# Finding the thickness of a film with (11-20) faces that gives TaSi2SnC2 (P3m1) the wanted mean nearest-neighbour distance

We're searching for the thickness of a film with (11-20) faces that gives TaSi2SnC2 (P3m1) a mean nearest-neighbour distance of 2.029 Å, plus or minus 0.002 Å, by running PBE in the unnamed plane-wave code at several settings. We can only run the calculation at a fixed set of settings, namely 4.7, 6.2, 7.8 and 9.3 Å.

Our first setting is 4.7 Å, and it gives 2.003 Å. So the opening run was at the edge of the range, and it gave too low a value. There is no room to go further out, which means every remaining candidate is on one side. We take 7.8 Å next and get 2.029 Å. This result is within the tolerance, which ends the search.